Finding the biaxial strain in the (0001) plane that gives ZrVSe2S2 (P-3m1) the wanted volume per atom

The question is simple to state: what biaxial strain in the (0001) plane gives ZrVSe2S2 (P-3m1) a volume per atom of 21.45 Å³, to within 0.06 Å³? Calculations with rev-vdW-DF2 in VASP provide the answer. For this question, I am limited to -2, -1, 0, +1 and +2 %.

At 0 % the calculation gives 21.16 Å³.

My result is too low at this point. Since stretching a crystal usually gives it more volume, the next setting should be +2 %. It gives 21.78 Å³.

A linear estimate based on the last two runs gives about +0.9 %. Since +1 % is the nearest setting available, I run it and find 21.48 Å³.

This result, 21.48 Å³ at +1 %, is within the tolerance, so the search ends after three runs.